**Screening zinc vacancies for a chosen defect formation energy**

Goal: among 14 zinc vacancies, find one whose defect formation energy is 2.16 eV within 0.10 eV. Calculations use PET-OMat-S in UPET, one crystal at a time. For each candidate, the outward shift of the neighbours is known from earlier calculations:

| candidate | crystal structure | defect | mean outward shift of neighbours (Å) |
|---|---|---|---|
| ZnNi | P4/mmm | Zn vacancy, +3% biaxial strain in the (001) plane, cell of 31 atoms | −0.04 |
| Zn4SiSnO8 | I-4 | Zn vacancy, cell of 27 atoms | 0.11 |
| ZnCd2S3 | Imm2 | Zn vacancy, cell of 29 atoms | 0.03 |
| MgZnO2 | Pmn2_1 | Zn vacancy, +0.8% biaxial strain in the (001) plane, cell of 31 atoms | 0.21 |
| ZnO | rock salt | Zn vacancy, cell of 31 atoms | 0.15 |
| MgZnTe2 | R3m | Zn vacancy (site 1 of 2), cell of 31 atoms | −0.07 |
| Zn6Se5S | Cm | Zn vacancy (site 4 of 6), cell of 23 atoms | −0.07 |
| Ta4Zn5 | I4/mmm | Zn vacancy (14-fold site), cell of 26 atoms | −0.02 |
| ZnGeN2 | P3m1 | Zn vacancy, cell of 35 atoms | 0.11 |
| Mg2Zn3O5 | R3m | Zn vacancy (site 1 of 3), cell of 29 atoms | 0.24 |
| MgZn2O3 | P3m1 | Zn vacancy (site 2 of 2), +0.75% biaxial strain in the (0001) plane, cell of 23 atoms | 0.21 |
| Zn5CdSe3S3 | P3m1 | Zn vacancy (site 3 of 5), cell of 35 atoms | 0.09 |
| ZnSiN2 | P3m1 | Zn vacancy, cell of 35 atoms | 0.06 |
| Zn2Cd2Te3Se | Pmm2 | Zn vacancy, cell of 31 atoms | −0.15 |

Among zinc vacancies, outward shift of the neighbours and defect formation energy mostly rise together: a larger outward shift of the neighbours tends to mean a higher defect formation energy. This guides our choice.

The search begins with the Zn vacancy in MgZn2O3. The result is 5.46 eV. Since the result is too high, the next candidate has a smaller outward shift of the neighbours: the Zn vacancy in MgZnTe2, at −0.07 Å, giving 2.25 eV. That matches 2.16 eV. The search ends after two runs.